Searching among crystals with the rock-salt structure for a target transverse speed of sound

Here the search runs over 16 crystals with the rock-salt structure, seeking a transverse speed of sound of 2.333 km/s within 0.200 km/s. We compute one candidate at a time, with LAK in VASP. We already have the mean nearest-neighbour distance for each candidate from previous calculations:

| candidate | mean nearest-neighbour distance (Å) |
|---|---|
| ZnO | 2.162 |
| LiBr | 2.749 |
| NaCl | 2.801 |
| MgO | 2.102 |
| TaC | 2.247 |
| NiO | 2.120 |
| TiC | 2.182 |
| NaBr | 2.936 |
| TiN | 2.137 |
| ZrN | 2.314 |
| InN | 2.354 |
| GeTe | 3.055 |
| TaN | 2.219 |
| HfC | 2.331 |
| LaP | 3.063 |
| ScN | 2.265 |

Earlier results for crystals with the rock-salt structure show that those with a larger mean nearest-neighbour distance mostly have a lower transverse speed of sound. This guides the choice of the next candidate. We calculate HfC first and obtain 3.990 km/s. The value exceeds the target, so we turn to a crystal with a larger mean nearest-neighbour distance. For LiBr, at 2.749 Å, the result is 2.273 km/s. This result is within the tolerance of the target value, so the search stops, having needed two runs.